Calculations at the r2SCAN+D3(BJ) level in GPAW are used here to find, one by one, which of 9 crystals that contain mercury has a minimum direct gap of 2.43 eV, within 0.07 eV. Before these calculations, all structures were relaxed with PBE+D3(BJ). The table gives the known mean atomic mass of every candidate.

```json
[
  {"candidate": "HgPbTe2", "structure": "R3m", "mean atomic mass (u)": 165.7},
  {"candidate": "HgSnSe2", "structure": "Cm", "mean atomic mass (u)": 119.3},
  {"candidate": "CdHgBr4", "structure": "P-4m2", "mean atomic mass (u)": 105.4},
  {"candidate": "MgHgCl4", "structure": "P-4m2", "mean atomic mass (u)": 61.1},
  {"candidate": "Hg3TeS2", "structure": "C2", "mean atomic mass (u)": 132.2},
  {"candidate": "CdHgI2Br2", "structure": "P-4m2", "mean atomic mass (u)": 121.1},
  {"candidate": "CdHgCl4", "structure": "P-4m2", "mean atomic mass (u)": 75.8},
  {"candidate": "ZnHg2Se3", "structure": "C2", "mean atomic mass (u)": 117.2},
  {"candidate": "ZnHg2Te3", "structure": "C2", "mean atomic mass (u)": 141.6}
]
```

Guiding the choice is a rule from earlier results for crystals that contain mercury: as mean atomic mass rises, minimum direct gap mostly falls.

The first candidate is HgPbTe2, with a minimum direct gap of 0.80 eV.

The value lies below the target. A candidate with a lower mean atomic mass is needed. CdHgBr4, at 105.4 u, gives 2.16 eV.

Since the result is too low, CdHgCl4 is chosen next for its lower mean atomic mass of 75.8 u, and it gives 2.44 eV.

With this result the crystal that was looked for has been found.